### KSbN2O8 (R-3) and biaxial strain in the (0001) plane: a step-by-step search for a wanted minimum direct gap

This search asks which biaxial strain in the (0001) plane gives KSbN2O8 (R-3) a minimum direct gap of 2.290 eV, with a tolerance of 0.020 eV. The answer comes from a series of calculations with PBE in GPAW. Only -3, -1.5, 0, +1.5 and +3 % are available as settings for the runs, and any answer must be chosen from among them.

At 0 %, the starting point of the search, the result is 2.401 eV. So far the result is too high. With only one point we do not know which way the setting should move, so a second run at −1.5 % follows, giving 2.496 eV. From a linear estimate based on the latest two runs, the target should be reached at about +1.8 %. We choose +1.5 % as the nearest setting and obtain 2.296 eV. The result lies within the tolerance, which means the search is finished. Reaching 2.290 eV took three runs.